## The band gap across sheets that contain zinc: a search for a set value

The aim is to identify, among 8 sheets that contain zinc, a crystal whose band gap is 2.07 eV within 0.09 eV. Candidates are calculated sequentially with AM05, using SIESTA.

The table below lists the mean nearest-neighbour distance of each candidate, taken from earlier calculations.

```
candidate	mean nearest-neighbour distance (Å)
ZnCd3I8	2.9277
ZnCd3F8	2.1657
Zn4GePb3O8	2.0669
ZnCd3Br8	2.7143
Zn4Ge3PbO8	2.0246
ZnCl2	2.4752
ZnGeO2	2.0128
ZnCd3Cl8	2.5646
```

The selection relies on a trend seen in earlier results for sheets that contain zinc: a larger mean nearest-neighbour distance mostly accompanies a larger band gap.

ZnGeO2 is calculated first. Its band gap is 1.82 eV.

With the value too low, the next choice is Zn4GePb3O8, whose mean nearest-neighbour distance of 2.0669 Å is larger. The calculation gives 2.06 eV.

This meets the target within the tolerance, and the crystal sought is thus identified.